This entry identifies which of 10 crystals of the CsCl type has a maximum zone-centre phonon frequency without LO shift of 185.03 cm⁻¹, within 10.00 cm⁻¹. It calculates the maximum zone-centre phonon frequency without LO shift for one candidate at a time with PBE in VASP.

The table below lists the mean nearest-neighbour distance for each candidate, taken from earlier calculations.

```json
[
  {"candidate": "CsI", "mean nearest-neighbour distance (Å)": 4.0442},
  {"candidate": "AlIr", "mean nearest-neighbour distance (Å)": 2.6119},
  {"candidate": "RbI", "mean nearest-neighbour distance (Å)": 3.8876},
  {"candidate": "LuHg", "mean nearest-neighbour distance (Å)": 3.1672},
  {"candidate": "ZnAu", "mean nearest-neighbour distance (Å)": 2.7605},
  {"candidate": "MnAl", "mean nearest-neighbour distance (Å)": 2.5494},
  {"candidate": "AlCo", "mean nearest-neighbour distance (Å)": 2.4696},
  {"candidate": "InSb", "mean nearest-neighbour distance (Å)": 3.2955},
  {"candidate": "MnRh", "mean nearest-neighbour distance (Å)": 2.6263},
  {"candidate": "NiMo", "mean nearest-neighbour distance (Å)": 2.5928}
]
```

Among crystals of the CsCl type, a larger mean nearest-neighbour distance mostly goes with a lower maximum zone-centre phonon frequency without LO shift, according to earlier results. The search uses this to choose candidates.

The first candidate is RbI. Its maximum zone-centre phonon frequency without LO shift is 51.79 cm⁻¹. Too low. A candidate with a smaller mean nearest-neighbour distance follows, namely LuHg at 3.1672 Å, and yields 79.77 cm⁻¹. That is too low, so the next candidate has a smaller mean nearest-neighbour distance: MnRh, with a mean nearest-neighbour distance of 2.6263 Å. It gives 220.13 cm⁻¹. By a linear estimate, the target corresponds to a mean nearest-neighbour distance of about 2.7616 Å. Of the candidates left, ZnAu with 2.7605 Å comes closest and returns 128.63 cm⁻¹. The search ends without a match. The results so far and the rule that guides the search place the wanted crystal at a mean nearest-neighbour distance between 2.6263 Å and 2.7605 Å, but no untried candidate falls in that range. The closest result belongs to MnRh, at 220.13 cm⁻¹.